Strain along [010] under uniaxial stress as a means to set the mean nearest-neighbour distance of Si3Ge4Sn (Amm2)

For Si3Ge4Sn (Amm2), the mean nearest-neighbour distance is to reach 2.4305 Å, within 0.0007 Å. The strain along [010] under uniaxial stress needed for this is found with MACE-MPA-0 calculations in MACE. Values can be obtained at -1.2, 0, +1.2 and +2.4 %, but not in between.

At 0 %, the first run gives 2.4355 Å.

So far the value is too high. It is known that stretching a crystal usually moves its atoms apart. The search therefore moves to -1.2 %, which gives 2.4303 Å.

That is within the tolerance, so no further run is needed.